Choosing from crystals that contain iridium on the basis of net spin moment per atom

Among 11 crystals that contain iridium, one is sought whose net spin moment per atom lies within 0.04 μB of 0.95 μB. The net spin moment per atom is obtained candidate by candidate from PBEsol calculations in FLEUR.

Values of the density of states near the Fermi level from earlier calculations are given for each candidate in the table below.

\begin{tabular}{lr}
\hline
candidate & DOS within 0.2 eV of the Fermi level (states/eV per atom) \\
\hline
Al3Co2Ir (P4/mmm) & 0.4 \\
Co2IrMo (P4/mmm) & 0.9 \\
Ir2Pb2O5 (P4/mmm) & 0.7 \\
Co2Ir (P-3m1) & 0.9 \\
Mn2CoIrGe2 (P-6m2) & 0.7 \\
Al4Co2NiIr (P4/mmm) & 0.4 \\
Sr2IrS2O2 (I4/mmm) & 0.6 \\
Co2NiIr (P2\_1/m) & 1.3 \\
MnCoNi5Ir (Pmmm) & 1.3 \\
Fe3NiPt3Ir (P2/m) & 0.8 \\
CaIr2O6 (P-31m) & 0.8 \\
\hline
\end{tabular}

Within crystals that contain iridium, earlier work shows that a larger net spin moment per atom is mostly found together with a higher density of states near the Fermi level, and candidates are chosen accordingly. CaIr2O6 is taken first. Its net spin moment per atom is 0.21 μB. The value lies below the target, so Co2NiIr, whose density of states near the Fermi level of 1.3 states/eV per atom is higher, is calculated next, giving 0.95 μB. This crystal meets the target within the tolerance and is the one sought, found after two runs.